## Adjustment of biaxial strain in the (001) plane to set the density of BaHgPb (C2/m)

Calculations with PBEsol in VASP were used to find the biaxial strain in the (001) plane giving BaHgPb (C2/m) a density of 9.066 g/cm³, within 0.030 g/cm³. The set of settings was fixed in advance at 0, +1.5, +3 and +4.5 %, so runs could be made at these values only.

The first run, at 0 %, gave 9.456 g/cm³. The result up to this point was too high, and stretching a crystal usually lowers its density. The search therefore went on with +3 %, which gave 9.058 g/cm³. The value lay within the tolerance, which ended the search. Interpolation between the runs put the exact value of 9.066 g/cm³ at about +2.94 %.